Search among crystals of space group P3m1 that contain palladium for a target formation energy

Among 10 crystals of space group P3m1 that contain palladium, a crystal with a formation energy of 0.08 eV/atom (tolerance 0.01 eV/atom) is sought. Each candidate is calculated separately with PBEsol in Quantum ESPRESSO. The candidates and their volume per atom, as obtained in earlier calculations:

```
candidate  volume per atom (Å³)
CoNiPd2                    12.8
CoNiPd                     12.0
Mn2Co3Pd                   11.2
CuAuPdSn2                  18.5
CuPdSn2                    19.0
CuAuPd2                    14.5
AgAuPdSn2                  20.0
NiAuPdGe                   14.6
Fe2Co3Pd                   11.6
Co11Pd3                    11.5
```

The choice is guided by earlier results for crystals of space group P3m1 that contain palladium: in these, the formation energy is mostly lower where the volume per atom is larger.

For Fe2Co3Pd, the first crystal calculated, the formation energy comes out as 0.11 eV/atom.

Above target. Selecting a larger volume per atom: CoNiPd, volume per atom 12.0 Å³, result 0.08 eV/atom.

This crystal meets the criterion, which concludes the search.